Using PBEsol in VASP 6.6.1, we calculate the volume per atom of CdSe (wurtzite) at several settings of the biaxial strain in the (11-20) plane, looking for the one that gives 28.14 Å³ within 0.02 Å³. Runs are available at -1.5, -1, -0.5 and 0 % and at no other settings.

A first calculation at 0 % yields 28.25 Å³.

The result is too high, and stretching a crystal usually gives it more volume. Following that, we choose -0.5 % for the next run and obtain 28.13 Å³.

That result is close enough to 28.14 Å³, and we can stop.